The question is at which biaxial strain in the (0001) plane the density of GaP (R-3m) equals 3.98 g/cm³, to within 0.01 g/cm³. It is answered by PBEsol calculations carried out in VASP 6.6.1. Runs are available only at the following settings: 0, +1.2, +2.4 and +3.6 %.

The initial calculation at 0 % yields 4.15 g/cm³. The current result is too high. It is known that stretching a crystal usually lowers its density. Accordingly, +2.4 % is chosen next. Result: 3.98 g/cm³. The result agrees with the target of 3.98 g/cm³ within the tolerance. The search is complete after two runs.